# Selecting among crystals of four elements by formation energy

Using PBE in VASP, we calculate the formation energy of 14 crystals of four elements one by one until we find a value within 0.0900 eV/atom of -2.1948 eV/atom. Each candidate's mean atomic mass is known beforehand and appears in the table below.

| candidate | structure | mean atomic mass (u) |
|---|---|---|
| BaSc2Si2O8 | P-3c1 | 31.65 |
| Sc2AlCu3O6 | C2/m | 33.63 |
| MnCoNiPd | Pmmm | 69.75 |
| Fe3NiPdPt | Amm2 | 87.95 |
| Ga5As2P2N | R3m | 57.44 |
| Al2GaInO6 | P-3m1 | 33.45 |
| InGeBiTe4 | P2 | 129.55 |
| Mn2Ni6Pd3Pt | Pmm2 | 81.36 |
| La3Co2Rh6B6 | Fmmm | 71.58 |
| Hf2Al3C2N3 | Imm2 | 50.40 |
| AlGa3Sb3N | P3m1 | 76.93 |
| Ti2TaNbCo12 | I4/mmm | 67.30 |
| TiTa2NbSi8 | Pmm2 | 60.61 |
| AlGa2AsP2 | Imm2 | 50.55 |

For crystals of four elements, previous results indicate that the formation energy mostly rises with the mean atomic mass: a higher mean atomic mass tends to mean a higher formation energy. The choice of candidate follows this trend.

First up is InGeBiTe4, with a calculated formation energy of -0.1240 eV/atom.

Too high. We move to a crystal with a lower mean atomic mass, namely Mn2Ni6Pd3Pt (81.36 u), which gives -0.0862 eV/atom.

The result for Mn2Ni6Pd3Pt moved away from the target, against the rule of thumb, so mean atomic mass is not all that counts. The search continues. Since the value is too high, the next choice is BaSc2Si2O8, whose mean atomic mass of 31.65 u is lower. It yields -3.1328 eV/atom.

A straight line through the last two results suggests a mean atomic mass near 46.95 u. Hf2Al3C2N3, at 50.40 u, is the nearest remaining candidate and yields -0.8901 eV/atom.

The last two results, joined by a straight line, indicate a mean atomic mass of about 39.49 u. The next candidate is therefore Sc2AlCu3O6, whose mean atomic mass of 33.63 u is closest, and the calculation gives -2.2522 eV/atom.

Sc2AlCu3O6, at -2.2522 eV/atom, is close enough to -2.1948 eV/atom, and the search ends.